Calculations with PBE in FLEUR determine at which biaxial strain in its plane the density of states near the Fermi level of CuTe (single layer) reaches 0.376 states/eV per atom within 0.005 states/eV per atom. Calculations are available only at 0, +1.5, +3 and +4.5 %.

Starting at 0 %, the result is 0.352 states/eV per atom. With the first run at an end of the range and its value too low, the remaining candidates all lie on one side. +1.5 % comes next and yields 0.378 states/eV per atom. This is within tolerance of the target, and the search ends.